## Search for a chosen formation energy among crystals of space group Pm that contain selenium

Calculations with PBE+D3(BJ) in GPAW search 12 crystals of space group Pm that contain selenium for a formation energy of −0.20 eV/atom, within 0.03 eV/atom. One candidate is calculated at a time. For each candidate, the volume per atom was calculated earlier. These values appear below.

| candidate | volume per atom (Å³) |
|---|---|
| NbVW2SeS7 | 17.735 |
| Nb2Mo2Te3Se2S3 | 20.872 |
| VSnSe3S | 21.887 |
| InSb3Te4Se2 | 29.214 |
| W2Sn2Se5S3 | 21.748 |
| HfTaSe2S2 | 21.072 |
| VPtSe3S | 19.131 |
| VBiSe2S2 | 22.249 |
| Ga2Sb2TeSe4S | 24.105 |
| ReWSe4 | 20.170 |
| V2W2SeS7 | 17.206 |
| GaInSeS | 25.295 |

Earlier results for crystals of space group Pm that contain selenium show that those with a larger volume per atom mostly have a higher formation energy. This trend guided the choice of candidates.

First, Nb2Mo2Te3Se2S3 is tried. It gives a formation energy of −0.75 eV/atom. This lies below the target. A larger volume per atom is needed. GaInSeS has 25.295 Å³ and gives −0.58 eV/atom. The result is below the target. So the next candidate has a larger volume per atom: InSb3Te4Se2, at 29.214 Å³. It gives −0.21 eV/atom. The crystal meets the condition. The search took three runs.